## Finding the biaxial strain in the (001) plane that gives Al4Co2WMo (Pmm2) a chosen volume per atom

We want to know at which biaxial strain in the (001) plane the volume per atom of Al4Co2WMo (Pmm2) reaches 14.020 Å³, within 0.010 Å³. We answer this with PET-OMat-S calculations in UPET. Runs are available at -1, -0.5, 0, +0.5 and +1 % and at no other settings.

Starting at +0.5 %, we get a result of 13.946 Å³. The value obtained so far is too low. Since stretching a crystal usually gives it more volume, the next run uses +1 %, which gives 14.014 Å³. The result is close enough to the target of 14.020 Å³, and no further runs are needed.